I looked for the pressure at which the density of Al2CoNi (P2_1) reaches 5.913 g/cm³, within 0.020 g/cm³, by calculating it with PET-OMat-S in UPET. Only 0, 3, 6 and 9 GPa can be used as settings.

A first run at 0 GPa results in 5.843 g/cm³. I found the value to be too low. As pressure raises the density, the next setting to try was 6 GPa, and it gave 6.058 g/cm³. Drawing a straight line through the two most recent results puts the target at roughly 2.0 GPa. The nearest setting I can use is 3 GPa. It gives 5.954 g/cm³. I could not find a setting within the tolerance. The target of 5.913 g/cm³ falls between the results for the adjacent settings 0 GPa and 3 GPa. The nearest result is that of 3 GPa, 5.954 g/cm³. Linear interpolation between the two gives an estimate of about 1.9 GPa for the target.

I summarize every run from this section in the following table, in the order in which it was made.

```
pressure (GPa)	density (g/cm³)
0	5.843
6	6.058
3	5.954
```